## Finding a target band gap among crystals of space group P4mm

The aim is to find, among 9 crystals of space group P4mm, one with a band gap of 1.242 eV (tolerance 0.050 eV). Each candidate is calculated in turn with LDA in FLEUR. Structures were not relaxed at this level but taken from a PBE+D3(BJ) relaxation. Mean atomic mass is available for all candidates beforehand:

| candidate | mean atomic mass (u) |
|---|---|
| SnPbO2 | 89 |
| LiAsO2 | 28 |
| ZrPbBr2O2 | 82 |
| As2IBrO2 | 65 |
| In2BiSb | 140 |
| Ag2ICl | 95 |
| Ni2TeSe | 81 |
| AuSbS2 | 96 |
| Ga2BiSb | 118 |

Among crystals of space group P4mm, a higher mean atomic mass has mostly gone with a smaller band gap in earlier results, so the search uses that.

1. First candidate: Ga2BiSb, with a band gap of 0.000 eV.
2. Below target, so the next candidate has a lower mean atomic mass: As2IBrO2 at 65 u. It gives 0.266 eV.
3. Too low, so next a crystal with a lower mean atomic mass: LiAsO2 (28 u), which gives 1.227 eV.

This crystal meets the target within the tolerance. Total: three runs.